Matching a set minimum direct gap among crystals that contain nitrogen

Using HSEsol in VASP, candidates from 13 crystals that contain nitrogen are calculated one after another until one has a minimum direct gap of 4.7 eV, within 0.1 eV. Structural relaxation used a different method, PBE.

The mean atomic mass of each candidate is already known:

```
candidate	structure	mean atomic mass (u)
HfNF	Pmn2_1	70
GaN	rock salt	42
Mg4HfSi2SnN8	P1	35
GaSbN2	P3m1	55
ZnIn6GeN8	P3m1	59
Sc2ZrS2N2	P-6m2	39
YIn2N3	Immm	60
Si3Ge3N8	Pm	30
BaLi4N2	I4_1/amd	28
ScGa3N4	P-6m2	39
V3In3N8	P-6	44
MgGeN2	R-3m	31
YSc2InN4	Pmm2	44
```

Earlier results for crystals that contain nitrogen show that those with a higher mean atomic mass mostly have a smaller minimum direct gap. This guides the choice here. The search starts with YSc2InN4, which gives 1.7 eV. Too low. Next comes Si3Ge3N8, with a lower mean atomic mass of 30 u, giving 4.7 eV. This crystal is the one looked for, found after two runs.